I have 15 crystals of space group P-4m2 that contain selenium to choose from and want one with a band gap of 2.0 eV, within 0.1 eV. The band gap is calculated with r2SCAN in the unnamed plane-wave code, candidate by candidate. I do not need to calculate the mean atomic mass. It is known for all candidates and listed here.

| candidate | mean atomic mass (u) |
|---|---|
| MgMnSe2 | 59.30 |
| Zn2SeO | 56.43 |
| Be2TeSe | 56.15 |
| GaAgSe2 | 83.88 |
| Ga3CuP2Se2 | 61.58 |
| MgCdSe2 | 73.66 |
| Be2SeS | 32.26 |
| Al3CuP2Se2 | 45.55 |
| CsKNa2Se2 | 62.66 |
| Hg2TeSe | 151.94 |
| HgPbSe2 | 141.43 |
| ZnBeSe2 | 58.08 |
| HfTiSe4 | 90.37 |
| Al3AuAs2Se2 | 73.21 |
| Zr2HfTiSe8 | 86.71 |

Earlier results for crystals of space group P-4m2 that contain selenium show that those with a higher mean atomic mass mostly have a smaller band gap. I use this to guide my choice. I start with Hg2TeSe, whose band gap comes out as 0.0 eV. Since the value is too low, I choose a crystal with a lower mean atomic mass, namely HfTiSe4 at 90.37 u. Its result is 0.2 eV. The value falls short of the target, so I move to Be2SeS, whose mean atomic mass of 32.26 u is lower. The calculation gives 3.0 eV. The linear estimate from the last two results is a mean atomic mass of about 53.01 u. Among the remaining crystals, Be2TeSe with 56.15 u is nearest, and its result is 2.3 eV. From the last two results, a straight line suggests a mean atomic mass near 66.39 u. I take CsKNa2Se2, the nearest of those left at 62.66 u, and obtain 2.0 eV. This crystal meets the requirement, so no further candidates need to be checked.